At which share of Pb replaced by Sn does the lattice parameter a of SrPb3 (Cu3Au type) reach 4.885 Å, within 0.007 Å? This was determined by WC calculations in SIESTA 5.4.2. Calculations are available only at 0, 33.3, 66.7 and 100 %.

The first run, at 100 %, gives 4.829 Å. The value from the first run, taken at an end of the range, was too low. Since the search cannot go further in that direction, it proceeds to 33.3 %, where the value is 4.932 Å.

A straight line through the last two runs reaches the target at about 64 %. The nearest available setting, 66.7 %, gives 4.881 Å. The tolerance is satisfied with this run, which concludes the search after three runs.